Using UPET 0.3.1 with PET-MAD-S 1.6, we search for the biaxial strain in the (001) plane giving SiGeSn2O8 (P2/m) a density of 6.190 g/cm³, within 0.006 g/cm³. The available settings are 0, +0.75, +1.5 and +2.25 %, and runs are limited to these.

A first run at 0 % returns 6.276 g/cm³.

It is known that stretching a crystal usually lowers its density. As the current value is too high, the search moves to +1.5 % and obtains 6.193 g/cm³. That is close enough to the target of 6.190 g/cm³, and the search stops here.